A crystal with a chosen change in volume per atom among niobium-doped crystals

Among 9 niobium-doped crystals, we look for one with a change in volume per atom of -1.8 %, within 0.1 %. Each candidate is calculated in turn with PBE+D3(BJ) in the unnamed code.

The table lists the distance to the site's neighbours of every candidate, taken from earlier calculations.

| candidate | crystal structure | defect | mean distance to neighbours (Å) |
|---|---|---|---|
| HfSe2 | CdI2 type | Nb-doped, cell of 27 atoms | 2.620 |
| VWSe2S2 | P3m1 | Nb-doped, cell of 24 atoms | 2.502 |
| VMo3S8 | Imm2 | Nb-doped, cell of 24 atoms | 2.428 |
| HfTaSeS3 | P3m1 | Nb-doped, cell of 24 atoms | 2.479 |
| Hf2TiSe6 | P-3m1 | Nb-doped, cell of 36 atoms | 2.614 |
| TaMoS4 | P-6m2 | Nb-doped, cell of 24 atoms | 2.452 |
| HfTiTe4 | P-3m1 | Nb-doped, cell of 24 atoms | 2.818 |
| Hf3TiSe3S5 | P3m1 | Nb-doped, cell of 48 atoms | 2.552 |
| ZrHf2Se5S | P3m1 | Nb-doped, cell of 63 atoms | 2.623 |

Within niobium-doped crystals, earlier results link a larger distance to the site's neighbours to a smaller change in volume per atom in most cases. This points the search to the next candidate.

1. We begin with Nb-doped ZrHf2Se5S. Its change in volume per atom comes out as -0.8 %.
2. The result is above the target. We turn to Nb-doped HfTiTe4, whose distance to the site's neighbours is larger at 2.818 Å, and obtain -1.8 %.

With a value this close to the target of -1.8 %, this crystal is the answer, found after two runs.